## CaSn2PbO6 (P4/mmm): pressure required for a specified change in volume per atom

Target: a change in volume per atom of −8.557 % for CaSn2PbO6 (P4/mmm), within 0.300 %. Setting varied: pressure. Each run is calculated with PBE in VASP 6.6.1. Calculations can be performed at 4, 8, 12 and 16 GPa only.

The initial run is made at 4 GPa and gives −2.538 %. With the first run at an end of the range and its value too high, only one direction is left to explore. The workflow continues with 12 GPa: −6.714 %. A straight line through the last two runs reaches the target at about 15.5 GPa. The nearest available setting is 16 GPa, which gives −8.480 %. This value is close enough to the target, and the search stops here.